Search for the thickness of a film with (100) faces at which WO2 (rutile) reaches a set density of states near the Fermi level

Using Quantum ESPRESSO 7.5 with WC, I determine at which thickness of a film with (100) faces the density of states near the Fermi level of WO2 (rutile) is 0.252 states/eV per atom, to within 0.006 states/eV per atom. All structures used here had first been relaxed with PBE. The set of settings I can compute is fixed to 7.5, 10, 12.5 and 15 Å, and no other setting can be checked.

At 7.5 Å, the first calculation yields 0.365 states/eV per atom. 12.5 Å is my second choice: the first run sat at one end of the available settings and returned a value that was too high, so the remaining options all lie on one side. The run with 12.5 Å gives 0.289 states/eV per atom.

The last change was correct in direction but insufficient. The run at 15 Å gives 0.253 states/eV per atom. This is close enough to 0.252 states/eV per atom, so no further run is needed.